### Matching a set density within a group of crystals of space group P2

Goal: a density of 6.382 g/cm³ ± 0.200 g/cm³ among 12 crystals of space group P2. Candidates are calculated one by one (SevenNet-l3i5, SevenNet). Known mean atomic mass of each candidate:

```
candidate     mean atomic mass (u)
SnSiO4                        35.1
TiTaMoSi6                     54.8
Li6SbAsO8                     22.9
ZrHfCoNi3Si4                  61.7
TiSiGeO6                      27.2
ZrSiGeO6                      32.0
HfSiGeO6                      41.7
ZnCd5SeS5                     72.2
SiGePbS6                      55.6
Ge3SnO8                       38.7
ZrSiO4                        30.6
Lu2TaNbO8                     62.6
```

Guide: for crystals of space group P2, earlier results show a higher density mostly where the mean atomic mass is higher.

The first candidate is ZrSiGeO6, with a density of 2.837 g/cm³. Too low, hence Lu2TaNbO8, with mean atomic mass 62.6 u, which is higher. It gives 8.576 g/cm³. A straight line through the last two results puts the target at a mean atomic mass of about 50.9 u. Nearest among those left is TiTaMoSi6 (54.8 u), which gives 6.437 g/cm³. This matches 6.382 g/cm³ within the tolerance, so this crystal is the one looked for.